We look for the share of S replaced by Se that brings the density of Li2SO4 (P2_1/c) to 2.333 g/cm³, with a tolerance of 0.040 g/cm³, using r2SCAN calculations in the unnamed code. The set of available settings is limited to 0, 25, 50, 75 and 100 %.

Starting at 100 %, we obtain 2.909 g/cm³. At the extreme setting the value is too high. With no setting further out to try, the search has to continue on the opposite side, and 75 % is the next candidate. Its result is 2.752 g/cm³. A straight line through the last two runs reaches the target at about 8 %. The nearest available setting is 0 %, which gives 2.236 g/cm³. From a straight line through the two most recent points, the target lies near 14 %. At 25 %, the nearest available setting, the result is 2.416 g/cm³. No available setting meets the target. The results for the neighbouring settings 0 % and 25 % bracket 2.333 g/cm³, yet both lie outside the tolerance. The best we can do is 25 %, which gives 2.416 g/cm³, and linear interpolation puts the target at roughly 13 %.